I looked for a crystal among 11 elemental crystals with a linear thermal expansion coefficient at 300 K of 30 ×10⁻⁶/K within 1 ×10⁻⁶/K, calculating one candidate at a time with PBEsol in VASP. Earlier calculations already give the shear modulus of every candidate. They are listed below.

```json
[
  {"candidate": "Ti (P6/mmm)", "shear modulus (GPa)": 64.36},
  {"candidate": "C (diamond)", "shear modulus (GPa)": 526.01},
  {"candidate": "Re (hcp)", "shear modulus (GPa)": 186.25},
  {"candidate": "P (R-3m)", "shear modulus (GPa)": 66.91},
  {"candidate": "Ca (P6_3/mmc)", "shear modulus (GPa)": 8.56},
  {"candidate": "In (I4/mmm)", "shear modulus (GPa)": 4.38},
  {"candidate": "Rh (R-3m)", "shear modulus (GPa)": 139.05},
  {"candidate": "Al (I4/mmm)", "shear modulus (GPa)": 31.96},
  {"candidate": "Ir (hcp)", "shear modulus (GPa)": 159.65},
  {"candidate": "C (P6_3/mmc)", "shear modulus (GPa)": 532.75},
  {"candidate": "Si (Cmcm)", "shear modulus (GPa)": 46.47}
]
```

Earlier results for elemental crystals point to a rule that holds for most of them: a higher shear modulus goes with a smaller linear thermal expansion coefficient at 300 K. The candidates were picked on that basis.

Ca comes first. The calculation gives 20 ×10⁻⁶/K. Too low. I moved to a lower shear modulus with In (4.38 GPa), which gives 30 ×10⁻⁶/K. So this crystal is the one that was wanted, and no further candidates need to be checked.